Which of 9 crystals that contain boron has a Fermi velocity of 6.295 ×10⁵ m/s, within 0.090 ×10⁵ m/s? Candidates were calculated one at a time with r2SCAN in the unnamed code. These calculations used structures relaxed previously with PBEsol. Known values of the mean atomic mass for the candidates were as follows:

| candidate | structure | mean atomic mass (u) |
|---|---|---|
| TaSiB2 | R-3m | 57.7 |
| CrB | Cmcm | 31.4 |
| VMnB2 | Amm2 | 31.9 |
| FeNiB2 | Amm2 | 34.0 |
| Hf2BC | R-3m | 95.0 |
| NiB | Cmcm | 34.8 |
| NbMnB2 | Amm2 | 42.4 |
| VB2 | P6/mmm | 24.2 |
| TaMnB2 | Amm2 | 64.4 |

The choice was guided by earlier results for crystals that contain boron, in which a higher mean atomic mass mostly went with a higher Fermi velocity.

The calculation for VB2, taken first, gave 5.199 ×10⁵ m/s.

The result was too low. Next came NbMnB2, with a higher mean atomic mass of 42.4 u, which gave 3.918 ×10⁵ m/s.

With NbMnB2, the result moved away from the target despite its mean atomic mass. The rule of thumb did not hold here, and the search went on. Since the value fell short of the target, Hf2BC, with its higher mean atomic mass of 95.0 u, was taken next, giving 6.327 ×10⁵ m/s.

The crystal sought had been found, after three runs.